Question: at which share of Ta replaced by W does the bulk modulus of Ta (bcc) reach 165 GPa, within 5 GPa? We answer this with PET-MAD-S 1.6 calculations in UPET 0.3.1. Only the settings 0, 25, 50, 75 and 100 % are available for runs.

The search begins at 75 %, with a result of 212 GPa. This is too high. One run does not show which way to go, so we try 50 % next. It gives 187 GPa.

The last two runs suggest, by a straight line, a setting of about 28 %. The closest we can use is 25 %. It gives 162 GPa. That is within the tolerance of the target. The search ends here.